The biaxial strain in the (110) plane at which SiSnC2 (P-4m2) reaches the wanted mean nearest-neighbour distance

I looked for the biaxial strain in the (110) plane at which SiSnC2 (P-4m2) has a mean nearest-neighbour distance of 1.993 Å, within 0.002 Å. The runs used MACE-MPA-0 in MACE 0.3.16. The calculations can only be done at -3, -1.5, 0, +1.5 and +3 %, so those are the values to pick from.

At +3 %, the result was 2.017 Å.

The value is too high. From physics, stretching a crystal usually moves its atoms apart. So the next run uses 0 %. The result is 1.997 Å.

That went the right way, but not far enough. Next was -3 %, further on. It gave 1.980 Å.

The target sits between what -3 % and 0 % gave. A run at -1.5 %, between them, gave 1.988 Å.

No setting hits the target. -1.5 % and 0 % sit next to each other, and 1.993 Å falls between their results. Neither is close enough. The best is 0 % at 1.997 Å. Linear interpolation puts the target at about -0.7 %.